## Search over biaxial strain in the (0001) plane for a wanted density of BaTiO3 (R3m)

The aim was to find the biaxial strain in the (0001) plane at which the density of BaTiO3 (R3m) reached 5.84 g/cm³, within 0.01 g/cm³. Calculations with r2SCAN in GPAW 26.7.0 were used to answer this. The set of settings at which runs could be made was restricted to 0, +0.5, +1 and +1.5 %.

The search began at 0 %, which gave 5.90 g/cm³. Because stretching a crystal usually lowers its density, a result that was too high indicated which side to search next. The workflow ran +0.5 % and obtained 5.84 g/cm³. The result lay close enough to the target of 5.84 g/cm³, so the search stopped here.